Using PBE+D3(BJ) in VASP, we look for the share of Sb replaced by Bi at which the lattice parameter b of SbSBr (Pnma) comes to 4.02 Å, with a tolerance of 0.01 Å. Only the settings 0, 25, 50, 75 and 100 % are open to us for calculations.

We start at 50 % and obtain 3.98 Å. Because the result is too low and one run gives no direction, we add a run at 100 %, which yields 4.05 Å. A linear estimate from the last two points puts the target at about 79 %. The closest setting available is 75 %, and it yields 4.02 Å. This lies within the tolerance of the target, so the search ends after three runs.